To find which of 13 crystals that contain vanadium reaches a net spin moment per atom of 0.475 μB within 0.020 μB, the candidates are calculated in turn with LAK in VASP 6.6.1. The calculations start from structures that were relaxed earlier with r2SCAN.

The following table gives the density of states near the Fermi level of the candidates, as obtained in earlier calculations.

```
candidate	structure	DOS within 0.2 eV of the Fermi level (states/eV per atom)
VSi4C5	R3m	0.1
ZrVN2	P4/mmm	0.3
TiVO4	I-4m2	0.5
Zr3V2N5	Immm	0.4
V3Zn	Cu3Au type	0.7
Sr2VO4	I4/mmm	0.3
NbVO4	Cmmm	0.2
RbV2SbO6	I-42m	0.4
Ba2TiVO6	P4/mmm	0.2
HfVO4	R-3m	0.5
VO2	rutile	0.4
HfVO4	P4/mmm	0.1
VMnO3	R3c	0.6
```

Earlier results for crystals that contain vanadium show that those with a higher density of states near the Fermi level mostly have a larger net spin moment per atom. The next candidate is chosen with this in mind.

The first calculation is for HfVO4 (P4/mmm). Its net spin moment per atom comes out as 0.167 μB. Because the value is too low, the search turns to Sr2VO4, which has a higher density of states near the Fermi level (0.3 states/eV per atom). The calculation gives 0.143 μB. With Sr2VO4, the result moved away from the target instead of toward it. The density of states near the Fermi level is a useful guide but not a complete one, and the search continues. To bring the value up, the next candidate should have a higher density of states near the Fermi level. The choice is TiVO4, at 0.5 states/eV per atom, which gives 0.167 μB. To bring the value up, the next candidate should have a higher density of states near the Fermi level. The choice is V3Zn, at 0.7 states/eV per atom, which gives 0.463 μB. This crystal is the one that was looked for, so the search ends here.